At which pressure does the volume per atom of Pd4SiGe (Pmmn) reach 14.545 Å³, within 0.030 Å³? Calculations with MACE-MPA-0 in MACE are used to answer this question. Within this study, a crystal can be computed at 0, 2, 4 and 6 GPa only.

Starting at 0 GPa gives a value of 14.923 Å³.

It is well established that pressure lowers the volume per atom. As the current result was too high, the setting 2 GPa was the sensible next choice, and it returned 14.732 Å³.

On a linear estimate from the last two runs, the target lies near 4.0 GPa. The nearest setting on offer is 4 GPa, with a result of 14.562 Å³.

That is close enough to the target of 14.545 Å³, so the search stops after three runs.

The following table summarises each of these runs in turn, from the first to the last.

| pressure (GPa) | volume per atom (Å³) |
|---|---|
| 0 | 14.923 |
| 2 | 14.732 |
| 4 | 14.562 |